The question is at which strain along [11-20] under uniaxial stress the density of Si3PbC4 (P3m1) reaches 5.78 g/cm³, within 0.01 g/cm³. I answer it with PBEsol calculations in VASP. My runs are limited to -0.75, 0, +0.75 and +1.5 %.

The first run, at 0 %, gives 5.84 g/cm³.
It is known that stretching a crystal usually lowers its density. The value I have is too high, so I stepped to +0.75 % on the appropriate side and obtained 5.81 g/cm³.
A linear estimate from the last two points puts the target near +1.50 %. I ran the closest setting, +1.5 %, and got 5.78 g/cm³.
The result is within tolerance of the target, so no further runs are needed. Total: three runs.

For reference, I have collected all runs in the table that follows, in the order in which they were made.

```
strain (%)	density (g/cm³)
0	5.84
0.75	5.81
1.5	5.78
```